The search described below seeks the thickness of a film with (001) faces at which Rh (fcc) has a mean nearest-neighbour distance of 2.669 Å, within 0.002 Å, with every run done with PBE in VASP 6.6.1. Runs are available at 5.7, 11.5, 17.2 and 23 Å and at no other settings, which means the setting in question can only be one of these.

A first calculation at 5.7 Å yields 2.654 Å. With the first run placed at an extreme setting and its result too low, the remaining choices all lay on one side of it. The search therefore continued with 17.2 Å, and the result there was 2.681 Å. Since the results at 5.7 Å and 17.2 Å bracket the target, 11.5 Å, which lies between them, is tried next. It gives 2.669 Å. That is close enough to 2.669 Å to fall within the tolerance, and no further runs were needed.

Each run mentioned above appears in the table that follows, listed in the sequence in which it was made.

```
thickness (Å),mean nearest-neighbour distance (Å)
5.7,2.654
17.2,2.681
11.5,2.669
```